## Which biaxial strain in the (001) plane gives TiW (CsCl type) the mean nearest-neighbour distance we want?

At which biaxial strain in the (001) plane does the mean nearest-neighbour distance of TiW (CsCl type) reach 2.7234 Å, to within 0.0004 Å? Calculations with PET-OMAD-S in UPET can answer that. Here the choice is restricted: a run can be set up at -1, -0.5, 0, +0.5 and +1 %, but nowhere else.

Starting at +1 %, the calculation gives 2.7247 Å. It is well established that stretching a crystal usually moves its atoms apart. Given that the current value is too high, +0.5 % is the natural next choice, and it yields 2.7225 Å. Neither +0.5 % nor +1 % lands within the tolerance, although these neighbouring settings give results on either side of 2.7234 Å. The nearer one is +0.5 %, with 2.7225 Å. Interpolating in a straight line, the target would be reached at about +0.70 %.